At which biaxial strain in the (001) plane does Ta2Nb3C2N3 (Amm2) have a density of 10.59 g/cm³? A deviation of up to 0.03 g/cm³ is accepted. The search uses PBEsol calculations run in VASP 6.6.1. The set of accessible settings is limited to 0, +1.2, +2.4 and +3.6 %.

The first run is made at 0 %. It gives 10.78 g/cm³.

The last result was too high. It follows from physics that stretching a crystal usually lowers its density. The search accordingly proceeds to +2.4 %. The run gives 10.43 g/cm³.

By a straight line through the last two points, the target lies near +1.3 %. +1.2 % is the nearest setting available. It yields 10.60 g/cm³.

The condition is fulfilled. No further runs are needed.